**Target band gap of HfTiO4 (I-4m2): determination of the required biaxial strain in the (001) plane**

For HfTiO4 (I-4m2), the biaxial strain in the (001) plane giving a band gap of 3.787 eV within 0.020 eV is located with G0W0@PBE calculations in VASP. The calculations were based on structures previously relaxed with LDA. Results can be obtained at 0, +0.8, +1.6 and +2.4 % and at no intermediate or additional settings.

A first run is made at +0.8 %, giving 3.985 eV.
The value is too high. To find which way to go, a run at 0 % is made, giving 4.100 eV.
A straight line through the last two runs reaches the target at about +2.18 %. The nearest available setting is +2.4 %, which gives 3.799 eV.
This is within the tolerance, and the search ends.